Setting the mean nearest-neighbour distance of TiFeCoPt (P4mm) through the choice of strain along [110] under uniaxial stress

At which strain along [110] under uniaxial stress does the mean nearest-neighbour distance of TiFeCoPt (P4mm) reach 2.5133 Å, within 0.0004 Å? PET-OMat-S calculations in UPET 0.3.1 answer this. Only 0, +1, +2 and +3 % are available as settings for the runs.

At 0 %, the first result is 2.5194 Å.

The first run used an end setting of the range and its result was too high, so only settings on one side remain. The next is +2 %, which gives 2.5134 Å.

The result is close enough to 2.5133 Å, and the search ends here.